Searching point defects in crystals that contain nitrogen for a chosen substitution energy

Among 10 point defects in crystals that contain nitrogen, which has a substitution energy of 4.90 eV? We accept a deviation of 0.30 eV. The substitution energy comes from PBEsol calculations in VASP 6.6.1, one candidate at a time.

The table below shows the change in volume per atom of each candidate, as found in earlier calculations.

```
candidate  crystal structure                      defect  change in volume (%)
Sc3AlN                 Pm-3m  Sb-doped, cell of 35 atoms                   0.1
GaAlN2                    Pm   C-doped, cell of 24 atoms                   1.2
ScAlGa2N4                 Pm  Pb-doped, cell of 32 atoms                   2.0
Al2GaN3                   Cm  Pb-doped, cell of 36 atoms                   3.8
Zr2HfCN2                P3m1  Sn-doped, cell of 24 atoms                   2.0
Hf2CN                   C2/m  Mo-doped, cell of 32 atoms                  -0.9
Al5GaN6                 P31m   C-doped, cell of 36 atoms                   1.0
LuSc3N4                 R-3m  Cd-doped, cell of 32 atoms                   1.1
LaTiNO2           I2_12_12_1   Y-doped, cell of 30 atoms                  -0.9
AlGa2AsN2               P3m1   O-doped, cell of 24 atoms                   1.5
```

Among point defects in crystals that contain nitrogen, those with a larger change in volume per atom mostly have a higher substitution energy, according to earlier results. The search follows this. Starting with Mo-doped Hf2CN, we obtain 2.88 eV. That is too low. So we take a crystal with a larger change in volume per atom: C-doped Al5GaN6, at 1.0 %. It gives 4.89 eV. The target was 4.90 eV, and this crystal meets it. We stop after two runs.